Question: which of the 16 crystals of space group Immm has a maximum zone-centre phonon frequency without LO shift of 444 cm⁻¹, within 20 cm⁻¹? I calculate the maximum zone-centre phonon frequency without LO shift with PET-MAD-S 1.6 in UPET 0.3.1, one candidate at a time.

Table of mean nearest-neighbour distance for the candidates, taken from earlier calculations:

```
candidate,mean nearest-neighbour distance (Å)
Ba3Al2Pb2,3.1107
Na2NiO2,2.0465
HfTi2V2N5,2.0881
Hg2SnS3,2.7595
Sc6InN7,2.2364
GaIn2S3,2.7318
CsO,2.2265
WSiGe2O8,1.8458
Zr3CN2,2.3063
Zr2HfCN2,2.2845
W3MoSi8,2.5866
WMo3,2.7385
ZnCd2F6,2.2082
TiMo3,2.7043
ZnSn2F6,2.1160
Ba2SrS3,3.1061
```

I go by a trend from earlier results for crystals of space group Immm: the ones with a larger mean nearest-neighbour distance mostly have a lower maximum zone-centre phonon frequency without LO shift.

The first crystal I calculate is WSiGe2O8, with a maximum zone-centre phonon frequency without LO shift of 856 cm⁻¹. Since the value is too high, I pick W3MoSi8, whose mean nearest-neighbour distance is larger at 2.5866 Å. Result: 446 cm⁻¹. This is the crystal I was looking for, and the search ends after two runs.